**Locating the pressure at which Zr5TaC4 (P3m1) attains a given mean nearest-neighbour distance**

The pressure at which the mean nearest-neighbour distance of Zr5TaC4 (P3m1) attains 2.2370 Å, within 0.0007 Å, was located by means of r2SCAN calculations in VASP 6.6.1. Runs are available at 0, 1.5, 3 and 4.5 GPa and at no other settings.

We began at 1.5 GPa, which yielded 2.2456 Å. It is known that pressure usually brings the atoms closer together. With the current value too high, the search moved to 3 GPa, where the result was 2.2413 Å. A straight line through the last two points reaches the target at about 4.5 GPa. The nearest available setting is 4.5 GPa, which gave 2.2371 Å. With this value inside the tolerance, the search was concluded.